The task is to find the share of Sr replaced by Ca at which the volume per atom of Sr2HgSn (I4/mmm) reaches 31.0 Å³, within 0.2 Å³. We answer this with PET-MAD-S 1.6 calculations in UPET 0.3.1. The settings we are able to run are 0, 25, 50, 75 and 100 %, and no others.

Starting at 75 %, we obtain 29.0 Å³.

We are below the target and do not yet know which way to go, so we also run at 25 %. That gives 31.0 Å³.

This value is close enough to the target, and we stop after two runs.